Searching films with (100) faces for a chosen work function

The target is a work function of 5.03 eV, with a tolerance of 0.05 eV. There are 9 films with (100) faces to choose from. We calculate them one at a time, with LDA in GPAW 26.7.0.

The next table shows one known value per candidate. It is the mean nearest-neighbour distance, taken from earlier calculations.

```json
[
  {"candidate": "TaW3Si3Ge2(100)", "crystal structure": "–", "film": "12 Å, Ta at the surface", "mean nearest-neighbour distance (Å)": 2.53},
  {"candidate": "MnGaSn(100)", "crystal structure": "P4/nmm", "film": "10.1 Å", "mean nearest-neighbour distance (Å)": 2.51},
  {"candidate": "WMoSi4(100)", "crystal structure": "C2/m", "film": "3.9 Å", "mean nearest-neighbour distance (Å)": 2.48},
  {"candidate": "NiPtGe2(100)", "crystal structure": "Pmn2_1", "film": "3.6 Å", "mean nearest-neighbour distance (Å)": 2.43},
  {"candidate": "PdSe2(100)", "crystal structure": "Pa-3", "film": "9.3 Å", "mean nearest-neighbour distance (Å)": 2.44},
  {"candidate": "LaGa3Pd(100)", "crystal structure": "I-4m2", "film": "6.3 Å", "mean nearest-neighbour distance (Å)": 2.60},
  {"candidate": "Pt2SiGe(100)", "crystal structure": "Pmn2_1", "film": "3.6 Å", "mean nearest-neighbour distance (Å)": 2.42},
  {"candidate": "TiBrCl(100)", "crystal structure": "P4/nmm", "film": "8.8 Å", "mean nearest-neighbour distance (Å)": 2.48},
  {"candidate": "CaZnBeGe2(100)", "crystal structure": "P4/nmm", "film": "6.1 Å", "mean nearest-neighbour distance (Å)": 2.49}
]
```

We can use earlier results for films with (100) faces. In these, a larger mean nearest-neighbour distance usually comes with a smaller work function. So the mean nearest-neighbour distance helps us choose. Our first choice is TaW3Si3Ge2(100). For it we obtain 3.85 eV. This result is too low. So we pick a crystal with a smaller mean nearest-neighbour distance. We choose Pt2SiGe(100), whose mean nearest-neighbour distance is 2.42 Å. It gives 5.03 eV. This is the crystal we were looking for. The search stops here.